Which of the crystals that contain cadmium has the formation energy I was after

Which of 14 crystals that contain cadmium has a formation energy of −0.26 eV/atom, within 0.05 eV/atom? I worked through them one at a time with PBE calculations in ABINIT 10.8.3.

I collected the mean nearest-neighbour distance of the candidates from earlier calculations in this table:

\begin{tabular}{lrr}
\hline
candidate & structure & mean nearest-neighbour distance (Å) \\
\hline
CdCO3 & R-3c & 1.502 \\
Al2Cd & I4/mmm & 2.891 \\
CdHg4Te5 & I-4m2 & 2.876 \\
Cd3SnTe4 & P4/mmm & 3.048 \\
CdS & NiAs type & 2.764 \\
CdPbS2 & P3m1 & 2.641 \\
Cd4Te2SeS & Pm & 2.674 \\
CdSnSeS & P4/mmm & 2.857 \\
HfCdMoO6 & P312 & 1.997 \\
Zn2CdTeS2 & P3m1 & 2.469 \\
ScInCdSe4 & P222 & 2.617 \\
Sc2CdSe4 & P-42m & 2.601 \\
Cd3SnSe4 & P4/mmm & 2.852 \\
CdAu & NiAs type & 2.821 \\
\hline
\end{tabular}

For crystals that contain cadmium, earlier results show that those with a larger mean nearest-neighbour distance mostly have a higher formation energy, so I used that to guide the choice. The first run, on Zn2CdTeS2, gives −0.59 eV/atom. To bring the value up, Cd4Te2SeS is chosen for its larger mean nearest-neighbour distance (2.674 Å). Result: −0.53 eV/atom. That is too low. The next candidate has a larger mean nearest-neighbour distance. It is CdSnSeS, at 2.857 Å, and it gives −0.43 eV/atom. The value is too low, so Cd3SnTe4 is tried next for its larger mean nearest-neighbour distance of 3.048 Å. It gives −0.29 eV/atom. So this crystal is the answer, after four runs.